Calculations with PET-OMAD-S in UPET 0.3.1 serve to find the biaxial strain in the (001) plane at which the volume per atom of Si6GeC5 (Cm) equals 11.81 Å³ within 0.02 Å³. No settings other than -0.5, 0, +0.5 and +1 % were accessible to the calculations.

The first run, at 0 %, gives 11.71 Å³. Since stretching a crystal usually gives it more volume and the present value is too low, +0.5 % is the natural next setting. It yields 11.81 Å³. This falls within the tolerance, which concludes the search.